For Zn2As3I (C2/c), the strain along [010] under uniaxial stress is varied until the volume per atom comes to 24.51 Å³, within 0.02 Å³. The calculations use PBE in VASP. Calculations are limited to -1.5, -0.75, 0, +0.75 and +1.5 %.

Run 1, at −1.5 %: 24.18 Å³. The current value is too low. Since stretching a crystal usually gives it more volume, the next run uses 0 %, which gives 24.35 Å³. A straight line through the last two runs reaches the target at about +1.41 %. The nearest available setting is +1.5 %, which gives 24.51 Å³. This is within the tolerance, and the search ends after three runs.